To find which of 15 films with (110) faces that contain nitrogen reaches an ionisation energy of 3.7 eV within 0.1 eV, we ran r2SCAN calculations in VASP 6.6.1, one candidate at a time. Values of mean nearest-neighbour distance for all candidates were available from earlier calculations:

| candidate | crystal structure | film | mean nearest-neighbour distance (Å) |
|---|---|---|---|
| LiSi2N3(110) | Cmc2_1 | 4.6 Å | 1.721 |
| ScInN2(110) | P4/mmm | 9.1 Å | 2.232 |
| Mg3BN3(110) | P4/mmm | 4.4 Å | 1.745 |
| ScN(110) | zinc blende | 8.6 Å | 2.059 |
| InN(110) | zinc blende | 3.5 Å | 2.051 |
| Sc2Ga3N5(110) | – | 8 Å, Sc at the surface | 2.075 |
| CuSi2N3(110) | Cmc2_1 | 9.5 Å | 1.731 |
| Sc4InN5(110) | I4/mmm | 6.8 Å | 2.214 |
| Si2N2O(110) | Cmc2_1 | 4.7 Å | 1.627 |
| CuPN2(110) | I-42d | 9.3 Å | 1.714 |
| SiN2(110) | Pa-3 | 6.3 Å | 1.595 |
| BN(110) | zinc blende | 11.5 Å | 1.529 |
| Al2InN3(110) | Cmc2_1 | 9.8 Å | 1.893 |
| HfMoN2O2(110) | C2/m | 3.7 Å | 1.898 |
| ScAlN2(110) | P4/mmm | 15.0 Å | 2.099 |

Among films with (110) faces that contain nitrogen, a larger mean nearest-neighbour distance had mostly gone with a lower ionisation energy in earlier results, and we chose candidates accordingly.

For CuPN2(110), the first candidate, the result was 5.6 eV. The value was above the target. We moved to a larger mean nearest-neighbour distance and took Sc2Ga3N5(110) (2.075 Å), which gave 3.0 eV. A linear estimate gave about 1.978 Å for the mean nearest-neighbour distance. The closest candidate left was InN(110), with 2.051 Å, and it came out at 5.6 eV. This was too high, so a crystal with a larger mean nearest-neighbour distance came next: ScN(110), whose mean nearest-neighbour distance is 2.059 Å. It gave 3.7 eV. The result was within the tolerance, and the search ended with this crystal.